**A worked example: strain along [010] under uniaxial stress and the uniaxial stress of ZrTiO4 (Pmmm)**

For ZrTiO4 (Pmmm), we look for the strain along [010] under uniaxial stress that gives a uniaxial stress of 7.68 GPa (within 0.90 GPa). Calculations with SevenNet-l3i5 in SevenNet will tell us. The answer must come from the settings we can actually run. Those are -2.4, -1.2, +1.2 and +2.4 %, and only those.

Our starting point is +1.2 %. There the value is 4.16 GPa.

So far the value is too low. Since more stretching needs more tensile stress, the search moves to +2.4 %. That run gives 8.03 GPa.

This is close enough to the target of 7.68 GPa. We stop here.